**Search over strain along [001] under uniaxial stress for a set mean nearest-neighbour distance in Ca3TeC (Pm-3m)**

We want the strain along [001] under uniaxial stress that brings the mean nearest-neighbour distance of Ca3TeC (Pm-3m) to 2.6959 Å, give or take 0.0010 Å. Calculations with PET-MAD-S 1.6, run in UPET 0.3.1, are used to find it. We can run at -2.25, -1.5, -0.75 and 0 % and at no other settings.

We begin at 0 %, which gives 2.7035 Å. Current result too high. Physically, stretching a crystal usually moves its atoms apart. That points towards −0.75 %, which returns 2.6953 Å. That is within the tolerance of the target, so the search stops here after two runs.